At which biaxial strain in the (001) plane does the volume per atom of Ba2HfTiO6 (P4/mmm) reach 13.200 Å³, within 0.030 Å³? We answered this with calculations using PBEsol in the unnamed code. Calculations are available only at -1.5, -0.75, 0, +0.75 and +1.5 %, so the answer is limited to these settings.

Starting at −0.75 %, we obtain 13.335 Å³.

Given that stretching a crystal usually gives it more volume, a value that is too high points toward −1.5 %, and the run there gave 13.193 Å³.

The target, 13.200 Å³, is thus reached within the tolerance after two runs, and the search ends.

To reach exactly 13.200 Å³, the interpolated setting would be about −1.463 %.